Which of 10 crystals of space group P4/mmm has an elastic constant C12 of 165 GPa, to within 5 GPa? To answer this, the elastic constant C12 is calculated for one candidate at a time, with SevenNet-l3i5 in SevenNet. Each candidate's volume per atom, known from earlier work of this kind, is given in the table that follows.

| candidate | volume per atom (Å³) |
|---|---|
| Sr2CaTa3O9 | 13.31 |
| CrMoN2 | 9.53 |
| Al2CoAg | 14.06 |
| Mn6GeSn | 13.54 |
| GaInSe2 | 24.05 |
| MnCrS2 | 16.15 |
| Sr3Zr2SnO9 | 14.51 |
| Ba2NbFeO6 | 14.01 |
| InAgSe | 30.17 |
| NbSnPb2O6 | 14.03 |

The choice is guided by earlier results for crystals of space group P4/mmm, in which those with a larger volume per atom mostly have a lower elastic constant C12.

Starting with CrMoN2, we obtain an elastic constant C12 of 433 GPa. That is too high, so the next candidate is a crystal with a larger volume per atom: InAgSe, whose volume per atom is 30.17 Å³. It gives 39 GPa. The last two results, taken on a straight line, point to a volume per atom of about 23.57 Å³. We therefore take GaInSe2, whose volume per atom of 24.05 Å³ is nearest, and obtain 40 GPa. The result is below the target. We therefore move to a smaller volume per atom and take MnCrS2 (16.15 Å³), which gives 65 GPa. That is too low, so the next candidate is a crystal with a smaller volume per atom: Sr2CaTa3O9, whose volume per atom is 13.31 Å³. It gives 102 GPa. At this point the search stops. To fit, a crystal would need a volume per atom somewhere between 9.53 Å³ and 13.31 Å³, as the rule behind the search and the values obtained so far suggest. None of the untried candidates has a volume per atom in that interval. The nearest value was 102 GPa, for Sr2CaTa3O9.